The question was at which biaxial strain in the (001) plane the minimum direct gap of HfGeO4 (Cmmm) would reach 1.516 eV, within 0.005 eV, and we answered it with PBEsol calculations in VASP 6.6.1. Only the settings 0, +1, +2 and +3 % are admissible for the calculations.

Our first try was at 0 %, which came out at 1.584 eV. That first run, at the outermost setting, gave a value that was too high. Nothing lay past it, so we went the other way to +1 %, and the result was 1.548 eV. A straight line through the last two runs reached the target at about +1.9 %. The nearest setting available was +2 %, and it gave 1.516 eV. This result was close enough to the target of 1.516 eV, and the search ended after three runs.